Matching a wanted defect formation energy among titanium vacancies

Here the question is which crystal among 11 titanium vacancies reaches a defect formation energy of 4.0 eV, within 0.1 eV. We calculate the defect formation energy candidate by candidate with PET-OMAD-S in UPET 0.3.1.

From earlier calculations we know the outward shift of the neighbours of each candidate, and these values are collected in the table that follows.

\begin{tabular}{lrrr}
\hline
candidate & crystal structure & defect & mean outward shift of neighbours (Å) \\
\hline
ZrHfTi4N6 & C2/m & Ti vacancy (site 1 of 2), cell of 23 atoms & 0.080 \\
Ti3IrSi4 & Pm & Ti vacancy (site 1 of 3), cell of 31 atoms & -0.150 \\
TiW & P2\_1/m & Ti vacancy, cell of 31 atoms & -0.027 \\
TiCo2NiSi5 & Imm2 & Ti vacancy, cell of 35 atoms & -0.039 \\
TiAl3 & I4/mmm & Ti vacancy, cell of 35 atoms & -0.023 \\
ZrTi4N5 & C2/m & Ti vacancy (site 1 of 2), cell of 29 atoms & 0.078 \\
Ti4Si3Ge & Cmmm & Ti vacancy (site 2 of 5), cell of 31 atoms & -0.057 \\
TiTaNb2C4 & P4mm & Ti vacancy, cell of 31 atoms & 0.037 \\
Ti7NiSi8 & Cm & Ti vacancy (site 4 of 5), cell of 31 atoms & -0.142 \\
Ti5Ru4W & P4/mmm & Ti vacancy (site 1 of 3), cell of 39 atoms & 0.005 \\
Ti4CN & Cmmm & Ti vacancy (next to 1 C and 2 N), cell of 23 atoms & 0.087 \\
\hline
\end{tabular}

We can guide the search with a trend seen in earlier results for titanium vacancies: where the outward shift of the neighbours is larger, the defect formation energy is mostly higher as well.

We begin the search with the Ti vacancy in Ti4Si3Ge, obtaining a defect formation energy of 1.4 eV.

Since we are below the target, the next candidate should have a larger outward shift of the neighbours. We choose the Ti vacancy in ZrHfTi4N6, whose outward shift of the neighbours is 0.080 Å, and get 3.7 eV.

Because the value is below the target, we look for a larger outward shift of the neighbours and take the Ti vacancy in Ti4CN (0.087 Å). Its result is 4.0 eV.

That makes this crystal the one sought, and no further candidates need to be checked.